# Screening films that contain aluminium by ionisation energy

The question now is which of 14 films that contain aluminium has an ionisation energy of 5.133 eV, to within 0.040 eV. I calculate the ionisation energy with PBEsol in GPAW, one candidate at a time. From earlier calculations I already know the band gap of each candidate:

```json
[
  {"candidate": "AlInAs2(11-20)", "crystal structure": "P3m1", "film": "12.4 Å", "band gap (eV)": 1.1},
  {"candidate": "AlGa2BAs4(11-20)", "crystal structure": "P3m1", "film": "3.8 Å", "band gap (eV)": 1.4},
  {"candidate": "AlGa2In2As5(010)", "crystal structure": "Cm", "film": "4.1 Å", "band gap (eV)": 1.6},
  {"candidate": "AlGaInAs3(010)", "crystal structure": "Cm", "film": "4.1 Å", "band gap (eV)": 1.6},
  {"candidate": "AlAs(10-10)", "crystal structure": "wurtzite", "film": "3.5 Å", "band gap (eV)": 2.4},
  {"candidate": "AlP(11-20)", "crystal structure": "wurtzite", "film": "11.6 Å", "band gap (eV)": 1.7},
  {"candidate": "Al4As3P(010)", "crystal structure": "Cm", "film": "6.0 Å", "band gap (eV)": 1.0},
  {"candidate": "GaAlAs2(11-20)", "crystal structure": "R3m", "film": "16.1 Å", "band gap (eV)": 0.9},
  {"candidate": "Al2BAs3(11-20)", "crystal structure": "P3m1", "film": "3.8 Å", "band gap (eV)": 1.5},
  {"candidate": "AlIn3As2P2(010)", "crystal structure": "Cm", "film": "8.3 Å", "band gap (eV)": 1.2},
  {"candidate": "Al5As4P(010)", "crystal structure": "Cm", "film": "4.0 Å", "band gap (eV)": 1.9},
  {"candidate": "AlB2Sb2As(11-20)", "crystal structure": "P3m1", "film": "7.6 Å", "band gap (eV)": 0.4},
  {"candidate": "Al2GaSb3(11-20)", "crystal structure": "P3m1", "film": "8.7 Å", "band gap (eV)": 0.6},
  {"candidate": "Al2CS(11-20)", "crystal structure": "R3m", "film": "5.1 Å", "band gap (eV)": 0.0}
]
```

I rely on a pattern seen earlier for films that contain aluminium: those with a larger band gap mostly show a higher ionisation energy. Starting with AlGa2In2As5(010), I get 5.307 eV. Too high, then. I move to AlGa2BAs4(11-20), whose band gap is smaller at 1.4 eV, and get 5.323 eV. With AlGa2BAs4(11-20) the value went the wrong way, contrary to the rule of thumb. Clearly the band gap does not decide everything, and the search continues. Since the value lies above the target, I choose a crystal with a smaller band gap. This is AlInAs2(11-20) (1.1 eV), which gives 5.099 eV. That meets the target 5.133 eV within the tolerance, so the search ends with this crystal.